Question: which of 9 crystals that contain tantalum reaches a formation energy of -0.868 eV/atom, within 0.040 eV/atom? Candidates are taken one by one and calculated with LDA in SIESTA.

Earlier calculations give the following values of mean nearest-neighbour distance for the candidates.

\begin{tabular}{lrr}
\hline
candidate & structure & mean nearest-neighbour distance (Å) \\
\hline
TaCoRhRu & Pmmm & 2.64 \\
TaNb3C4 & P-6m2 & 2.12 \\
TaBrN & P3m1 & 2.24 \\
Ta2WMoS8 & Cm & 2.41 \\
Ta3SnS8 & Imm2 & 2.46 \\
HfTaN2 & P-6m2 & 2.19 \\
TaSnS4 & P2/m & 2.47 \\
TaAl10Re & P312 & 2.71 \\
TaNb3Br4N4 & P3m1 & 2.23 \\
\hline
\end{tabular}

For crystals that contain tantalum, earlier results suggest that mean nearest-neighbour distance and formation energy rise together: a larger mean nearest-neighbour distance usually means a higher formation energy. This is how the candidates are chosen. The first candidate is HfTaN2, with a formation energy of -2.074 eV/atom. The result is too low. We move to a crystal with a larger mean nearest-neighbour distance, TaCoRhRu (2.64 Å), which gives -0.360 eV/atom. A straight line through the last two results puts the target at a mean nearest-neighbour distance of about 2.51 Å. Of the crystals left, TaSnS4 comes nearest, at 2.47 Å, and gives -0.890 eV/atom. That matches the target -0.868 eV/atom within the tolerance, and the search ends after three runs.